Search for a target Debye temperature among crystals that contain silver

Calculations with r2SCAN in GPAW 26.7.0, made for one candidate at a time, are used to identify which of 10 crystals that contain silver has a Debye temperature of 242.1 K, within 3.0 K. Known values of the mean atomic mass for all candidates appear in the table below.

| candidate | structure | mean atomic mass (u) |
|---|---|---|
| MnAg3 | Cu3Au type | 95 |
| LaAg | CsCl type | 123 |
| AgGaS2 | I-42d | 60 |
| AgInTe2 | P-4m2 | 119 |
| GaAgTe2 | P-4m2 | 108 |
| GaAgTe2 | I-42d | 108 |
| InAgS2 | I-42d | 72 |
| CdAg2SiS4 | I-42m | 61 |
| Cs2InAgBr6 | Fm-3m | 97 |
| NbAg3Te3Se | R3m | 110 |

Guided by earlier results for crystals that contain silver, in which a higher mean atomic mass mostly came with a lower Debye temperature, the search picks its candidates accordingly.

The search starts with GaAgTe2 (I-42d), whose Debye temperature is found to be 188.1 K. Since the result falls short of the target, the next candidate is InAgS2, with a lower mean atomic mass of 72 u. Its result is 197.3 K. The value is below the target. Moving to a lower mean atomic mass, the search turns to AgGaS2 (60 u), which gives 243.7 K. That crystal meets the target of 242.1 K, and the search stops here.